# A crystal with a chosen minimum direct gap among crystals that contain germanium

The task is to find which of 12 crystals that contain germanium has a minimum direct gap of 2.318 eV, within 0.100 eV. The minimum direct gap is calculated for one candidate at a time, with PBE in VASP.

Earlier calculations supply the formation energy. The table gives it for every candidate.

| candidate | formation energy (eV/atom) |
|---|---|
| MoGePbO6 (P312) | −1.6830 |
| Si2GeSn3S12 (P1) | −0.3359 |
| Li2Ga2SiGe3O12 (P1) | −1.9504 |
| Si4Ge (C2/m) | 0.0112 |
| SiGe2Sn3O12 (P2) | −1.6570 |
| ZnGeCl6 (R-3) | −0.7723 |
| Si5Ge (P2/m) | 0.0086 |
| SiGeO4 (Imm2) | −2.1580 |
| Y2SiGeO7 (Pm) | −2.9159 |
| ZrHf2GeO8 (P2) | −3.0017 |
| HfSi2GeO8 (P2) | −2.4570 |
| SiGe3O8 (C2/m) | −1.8474 |

Among crystals that contain germanium, a higher formation energy mostly goes with a smaller minimum direct gap. Earlier results show this. The choice of candidate follows from it.

The opening candidate is ZnGeCl6, with a result of 1.435 eV. Too low. The next pick is SiGe2Sn3O12, whose formation energy is lower, at −1.6570 eV/atom. The result is 2.296 eV. This crystal is the one sought. The search ends.